## Search among crystals of space group P-31m for a target degree of spin polarisation near the Fermi level

The aim of this search is a degree of spin polarisation near the Fermi level of 83.91 % within 4.00 % among 8 crystals of space group P-31m. The degree of spin polarisation near the Fermi level of each candidate was calculated individually with r2SCAN in the unnamed code.

The following table lists the mean atomic mass of each candidate, which was known before the search.

| candidate | mean atomic mass (u) |
|---|---|
| Co7Ni2 | 58.9 |
| Mn2ZnO6 | 30.1 |
| CaCo2O6 | 28.2 |
| Fe7Ni2 | 56.5 |
| Mn2N | 41.3 |
| Ni2Rh7 | 93.1 |
| CaRh2O6 | 38.0 |
| CaIr2O6 | 57.8 |

In earlier results for crystals of space group P-31m, the ones whose mean atomic mass is higher mostly have a degree of spin polarisation near the Fermi level that is lower. This trend, which I apply only within crystals of space group P-31m, guided the choice. Starting with Co7Ni2, I obtain 70.95 %. Because this is too low, I picked CaIr2O6 next, with a lower mean atomic mass (57.8 u). The calculation yields 82.44 %. The search therefore ends here, with this crystal as the one sought.